Finding the biaxial strain in the (100) plane at which Cd3Te2S (I-4m2) reaches a chosen mean nearest-neighbour distance

For Cd3Te2S (I-4m2), the question is what biaxial strain in the (100) plane gives a mean nearest-neighbour distance of 2.700 Å, within 0.001 Å. Runs at different settings were calculated in VASP with r2SCAN. Only a fixed set of settings is available for the runs, namely -1, 0, +1 and +2 %.

The first run, at 0 %, gives 2.710 Å. The current result is too high. From physics it is known that stretching a crystal usually moves its atoms apart. Following this, the next run used -1 % and gave 2.700 Å. This result is close enough to the target of 2.700 Å, and the search stops after two runs.